The band gap of Sr2HfTiO6 (Amm2) should come to 2.73 eV, give or take 0.01 eV. We vary the biaxial strain in the (001) plane and compute the band gap with LDA in SIESTA. Geometries were taken from an earlier relaxation with r2SCAN. Calculations exist for -1.5, 0, +1.5 and +3 % and for no other settings.

At 0 %, the first run gives 2.64 eV.
Below target. With only one run the direction is unclear, so we test +1.5 %, which gives 2.57 eV.
A straight line through the last two runs reaches the target near −1.9 %. The closest available setting is −1.5 %, which gives 2.73 eV.
That matches 2.73 eV within the tolerance, and the search is done.

The following table gives every run in sequence.

\begin{tabular}{lr}
\hline
strain (\%) & band gap (eV) \\
\hline
0 & 2.64 \\
1.5 & 2.57 \\
-1.5 & 2.73 \\
\hline
\end{tabular}